Which of the crystals that contain arsenic has the wanted band gap

Which of 9 crystals that contain arsenic has a band gap of 0.287 eV, within 0.020 eV? To find out, the band gap is calculated with PBE in CP2K for one candidate at a time. Before the search begins, the mean atomic mass is known for all candidates. The values are listed below.

| candidate | structure | mean atomic mass (u) |
|---|---|---|
| Ga4SbAsP2 | R3m | 67.19 |
| GaInAs2 | P3m1 | 83.60 |
| Ta4Sb3AsO16 | P2 | 59.17 |
| Nb6AsP5 | C2 | 65.60 |
| Mg3SbAs | Pmm2 | 53.92 |
| Mn3Pd3AsP2 | P-62m | 68.99 |
| ScGaInAs3 | I4mm | 75.71 |
| Al3In3SbAs2P3 | Cm | 65.83 |
| ZnGeAsP | I2_12_12_1 | 60.98 |

We know from earlier results that, within crystals that contain arsenic, a higher mean atomic mass usually comes with a smaller band gap, and we let this guide the choice.

1. Our first calculation is for Nb6AsP5, and the result is 0.000 eV.
2. We are below the target, so a crystal with a lower mean atomic mass comes next. For Ta4Sb3AsO16, with 59.17 u, the value is 2.968 eV.
3. Too high. Following the rule of thumb, we move to a higher mean atomic mass and calculate ZnGeAsP (60.98 u), which gives 0.482 eV.

The search ends here without a match. Taken together, the results so far and the rule that guided the search place the wanted crystal at a mean atomic mass between 60.98 u and 65.60 u. However, none of the candidates still untried falls in that interval. The nearest result came from ZnGeAsP, with 0.482 eV.